Dependence of the band gap of MgCN2 (R-3m) on strain along [0001] under uniaxial stress

This section finds, by PBEsol calculations in the unnamed code, the strain along [0001] under uniaxial stress at which the band gap of MgCN2 (R-3m) comes within 0.020 eV of 3.803 eV. Calculations are available only at -3, -2, -1 and 0 %.

The first run, at 0 %, gives 3.669 eV. The value from the first run, taken at the outermost setting, was too low. This left one side of the range open, and -2 % was tried next, with the result 3.858 eV. By a linear estimate from the two latest runs, the target lies at about -1.4 %. The run is made at -1 %, the nearest possible setting, and gives 3.764 eV. No available setting reaches 3.803 eV within the tolerance. The two results that enclose it come from the neighbouring settings -2 % and -1 %. -1 % is the closer one, with 3.764 eV. Linear interpolation places the target at about -1.4 %.